## Effect of share of Se replaced by S on the maximum zone-centre vibration frequency of Ag4TeSe5 (I4/m)

Target: a maximum zone-centre vibration frequency of 223.7 cm⁻¹ for Ag4TeSe5 (I4/m), within 0.9 cm⁻¹. Setting varied: share of Se replaced by S. Method: PET-OMat-S in UPET. Values are available at 40, 60, 80 and 100 %. Other settings have no entries.

First run: at 40 %, 218.8 cm⁻¹. The first run used a setting at one end of the range. Its result was too low. Only settings on one side are left. The next run uses 80 % and gives 233.4 cm⁻¹. By a straight line through the last two points, the target lies at about 53 %. Nearest setting: 60 %. Result: 223.3 cm⁻¹. That is within the tolerance. In total the search took three runs.